Goal: among 11 crystals that contain indium, one with a band gap of 0.88 eV, within 0.07 eV. Candidates run one by one with HSE03 in VASP. All structures had been relaxed with r2SCAN before these calculations.

Mean atomic mass is known for all candidates and listed here:

```
candidate,structure,mean atomic mass (u)
In6As4PN,Pm,86
InAs,wurtzite,95
Ga2InAs3,Imm2,80
YScIn2N4,P4mm,52
GaIn2SbAs2,Imm2,95
YScIn2N4,Cm,52
ScInTe2,R-3m,104
Al3GaInP5,R3m,42
InSb,zinc blende,118
GaIn3N4,Pc,59
Ga3InN4,P3m1,48
```

Among crystals that contain indium, a higher mean atomic mass has mostly gone with a smaller band gap in earlier results. The choice follows this. Beginning with ScInTe2, the result is 0.00 eV. The result is too low, so GaIn3N4 follows, its mean atomic mass lower at 59 u. Result 0.89 eV. This crystal lies within tolerance of the target, and the search is complete.